## The biaxial strain in the (001) plane at which FeNi (P4/mmm) attains a prescribed density

The question is at which biaxial strain in the (001) plane the density of FeNi (P4/mmm) reaches 8.70 g/cm³, within 0.01 g/cm³. It is answered by calculations with PBEsol in GPAW. At settings other than -1.5, -0.75, 0, +0.75 and +1.5 %, no runs could be done.

A first run is made at 0 %. It gives 8.74 g/cm³. It is known that stretching a crystal usually lowers its density. With the current value too high, the search therefore moves to +1.5 %, where the result is 8.61 g/cm³. By a linear estimate based on the last two runs, the target lies at about +0.46 %. The next run is therefore at +0.75 %, with the result 8.67 g/cm³. The settings 0 % and +0.75 % are adjacent, and the target of 8.70 g/cm³ lies between their results, but neither result falls within the tolerance. The closer of the two is +0.75 %, with 8.67 g/cm³. Linear interpolation between them reaches the target at about +0.43 %.